The question is which of 12 crystals that contain titanium reaches a bulk modulus of 187.41 GPa, to within 9.00 GPa. Each candidate is calculated in turn using LDA in the unnamed code.

Values of volume per atom from earlier calculations are collected for all candidates in the following table.

```
candidate               volume per atom (Å³)
Ti4Fe8Sn3C (Pm-3m)                      12.0
TiN (rock salt)                          9.1
TiCoNiSi6 (I4mm)                        13.6
Ti2NbN3 (C2/m)                           9.5
TiIrO4 (Cmmm)                           10.3
ZrTiN2 (P4/mmm)                         10.5
Li8TiO6 (P6_3cm)                         9.0
BaCaTiRuO6 (Pmmm)                       11.6
Ti2AlMo (Heusler)                       15.1
Cs2TiI5Br (I4mm)                        36.6
Ba2SrCaTi4O12 (I4/mmm)                  11.7
Ti2Pt2SiGe (P-4m2)                      16.6
```

The next candidate was chosen using a trend from earlier results for crystals that contain titanium: a larger volume per atom mostly goes with a lower bulk modulus.

The first calculation, for Ti2NbN3, gives 328.40 GPa. Since the value is too high, the next candidate is Ti2Pt2SiGe, with a larger volume per atom of 16.6 Å³. Its result is 182.91 GPa. Ti2Pt2SiGe reaches the target with 182.91 GPa, and the search stops after two runs.